In this example we ask at which thickness of a film with (110) faces the mean nearest-neighbour distance of WSiGe (I4mm) reaches 2.5605 Å, within 0.0010 Å. We answer the question with calculations using PBE in GPAW 26.7.0. The available settings are limited to 4.6, 6.9, 9.2 and 11.5 Å, and the answer must be sought among these.

We begin at 11.5 Å and obtain 2.5683 Å.

Since the first run sat at the edge of the available settings and its value was too high, the remaining settings all lie on one side. Of these, 9.2 Å is tried next and gives 2.5610 Å.

The result meets the target of 2.5605 Å within the tolerance, and no further runs are needed.